## Finding the share of Sn replaced by Ge that gives MgSn3O4 (P2_1/m) a target volume per atom

Which share of Sn replaced by Ge brings the volume per atom of MgSn3O4 (P2_1/m) to 15.358 Å³, within 0.100 Å³? The answer is sought with PBEsol in VASP 6.6.1. Calculations are available only at the following settings: 0, 16.7, 50, 83.3 and 100 %.

The search begins at 83.3 %, with a result of 13.417 Å³. This is too low, and one run does not show which way to go. A second run at 50 % gives 14.142 Å³. The last step did not go far enough. At 16.7 % the result is 14.873 Å³. The last step went the right way but not far enough, so 0 % comes next. It gives 15.304 Å³. That falls within the tolerance, which ends the search. It took four runs in total.